**Finding the share of Se replaced by S that gives VCu3Se4 (P-43m) a chosen mean nearest-neighbour distance**

At which share of Se replaced by S does the mean nearest-neighbour distance of VCu3Se4 (P-43m) reach 2.230 Å, to within 0.005 Å? Calculations with AM05 in VASP 6.6.1 answer the question. The available runs cover 0, 25, 50, 75 and 100 % and nothing in between.

The first run, at 25 %, gives 2.274 Å. That is too high, and a single run does not show which way to go, so a second run follows at 75 %. It gives 2.240 Å.

A linear estimate based on the last two runs lands at about 90 %, so the next run uses 100 %, the nearest available setting. It gives 2.228 Å. This lies close enough to the target to end the search.